At what biaxial strain in the (001) plane does the band gap of ZnCu2GeSe4 (I-42m) reach 0.931 eV, to within 0.006 eV? We answer this with calculations using HSE06 in the unnamed code. The runs are restricted to -2, -1, 0, +1 and +2 %, and no other settings can be used.

At +2 %, the first calculation gives 0.814 eV. At the extreme setting the value is too low. With no setting further out to try, the search has to continue on the opposite side, and +1 % is the next candidate. Its result is 0.849 eV. A straight line through the last two runs reaches the target at about -1.3 %. The nearest available setting is -1 %, which gives 0.910 eV. A linear estimate from the last two runs puts the target at about -1.7 %. The nearest setting we can use is -2 %, giving 0.935 eV. This is within the tolerance, so the search stops here.